Finding the biaxial strain in the (110) plane that gives Ge (diamond) a chosen density

We seek the biaxial strain in the (110) plane at which Ge (diamond) has a density of 5.14 g/cm³, to within 0.01 g/cm³. The answer comes from PBE+D3(BJ) calculations run in VASP 6.6.1. Runs can be carried out at -3, -2, -1 and 0 %, and at no other setting.

A first run at -1 % gives 5.23 g/cm³. Because stretching a crystal usually lowers its density, the search can respond to a value that is too high in a definite way. It continues with 0 %. That run gives 5.15 g/cm³. The target of 5.14 g/cm³ is thus met within the tolerance. The search ends after two runs.